Using VASP 6.6.1 with PBE, I searched for the share of Al replaced by Ga at which the density of LiAlO2 (P3m1) comes to 3.1 g/cm³, within 0.1 g/cm³. The runs are limited to the following settings: 0, 33.3, 66.7 and 100 %.

At 66.7 % the result is 3.6 g/cm³. Above target. To see which way to go, the next run is at 0 %, with 2.7 g/cm³. A linear estimate gives about 30 %. The closest available setting is 33.3 %, with 3.1 g/cm³. This one is inside the tolerance, and the search ends with three runs.